## Matching a target electron affinity in Be2CdHgS4 (P3m1) by varying the thickness of a film with (11-20) faces

The electron affinity of Be2CdHgS4 (P3m1) is to be brought to 4.019 eV, within 0.010 eV. The required thickness of a film with (11-20) faces is found by runs with PBEsol, done in GPAW 26.7.0. No settings other than 3.7, 5.6, 7.5 and 9.3 Å can be used for the runs.

A first run at 5.6 Å gives 3.895 eV.

The value is too low. Which way to go cannot be told from one run. A second run at 7.5 Å gives 3.999 eV.

The last change helped, but not enough. So the search goes further, to 9.3 Å. There, 4.025 eV is found.

This lies within the tolerance of the target. The search is finished after three runs.